TiWC (P3m1): adjusting pressure to reach a set density

At what pressure does TiWC (P3m1) have a density of 11.16 g/cm³, within 0.02 g/cm³? PBEsol runs in GPAW 26.7.0 are used to find out. The available settings are 0, 2.5, 5 and 10 GPa, and nothing in between can be run.

At 0 GPa, the first result is 10.96 g/cm³. The value so far is too low. Since pressure raises the density, the next setting is 2.5 GPa. It gives 11.06 g/cm³. The last two results, joined by a straight line, point to about 5.0 GPa. At 5 GPa, the closest setting, the value is 11.16 g/cm³. This lies within the tolerance. Done in three runs.